Which of these 13 films with (010) faces that contain selenium has an electron affinity of 4.28 eV, within 0.04 eV? The electron affinity is calculated with PBEsol in the unnamed code, one candidate at a time.

Here are the candidates together with their band gap, as found in earlier calculations.

```json
[
  {"candidate": "ZnBe2CdTe3Se(010)", "crystal structure": "Cm", "film": "6.2 Å", "band gap (eV)": 1.5},
  {"candidate": "ZnGaAgSe3(010)", "crystal structure": "Cm", "film": "10.0 Å", "band gap (eV)": 1.3},
  {"candidate": "Mg2CdSeS2(010)", "crystal structure": "Cmc2_1", "film": "10.7 Å", "band gap (eV)": 2.3},
  {"candidate": "Cd4Se3S(010)", "crystal structure": "Cm", "film": "6.4 Å", "band gap (eV)": 1.8},
  {"candidate": "Sc2GeTe3Se(010)", "crystal structure": "Imm2", "film": "14.5 Å", "band gap (eV)": 0.3},
  {"candidate": "Ge3Sn3Te3SeS2(010)", "crystal structure": "Cm", "film": "12.4 Å", "band gap (eV)": 0.7},
  {"candidate": "Mg5Se2S3(010)", "crystal structure": "Cm", "film": "6.1 Å", "band gap (eV)": 2.8},
  {"candidate": "Zn2SeS(010)", "crystal structure": "Cm", "film": "9.7 Å", "band gap (eV)": 2.1},
  {"candidate": "HfTiSe4(010)", "crystal structure": "Pc", "film": "19.4 Å", "band gap (eV)": 0.3},
  {"candidate": "Mg2CdSe3(010)", "crystal structure": "Cc", "film": "19.0 Å", "band gap (eV)": 2.0},
  {"candidate": "Cu2SiSe3(010)", "crystal structure": "Cc", "film": "17.4 Å", "band gap (eV)": 0.3},
  {"candidate": "ZnHg3Te2Se2(010)", "crystal structure": "Cm", "film": "4.4 Å", "band gap (eV)": 1.4},
  {"candidate": "AgSbSe(010)", "crystal structure": "Pnma", "film": "6.4 Å", "band gap (eV)": 0.6}
]
```

In earlier results for films with (010) faces that contain selenium, the ones with a larger band gap mostly had a smaller electron affinity. This serves as a guide for the search.

First up is ZnBe2CdTe3Se(010), with a result of 4.01 eV.

That is below the target. Next comes ZnGaAgSe3(010), with a smaller band gap of 1.3 eV, and it gives 4.22 eV.

That is too low, so the next candidate has a smaller band gap: Ge3Sn3Te3SeS2(010), with 0.7 eV. It gives 4.06 eV.

The result for Ge3Sn3Te3SeS2(010) moved away from the target, against the rule of thumb, so the band gap is not all that counts. The search goes on. Since the result is below the target, a crystal with a smaller band gap comes next. HfTiSe4(010), at 0.3 eV, gives 5.44 eV.

Drawing a straight line through the two latest results, the target should lie near a band gap of 0.6 eV. The closest remaining candidate is AgSbSe(010) (0.6 eV), which yields 4.30 eV.

That matches 4.28 eV within the tolerance, so this crystal is the one sought, found after five runs.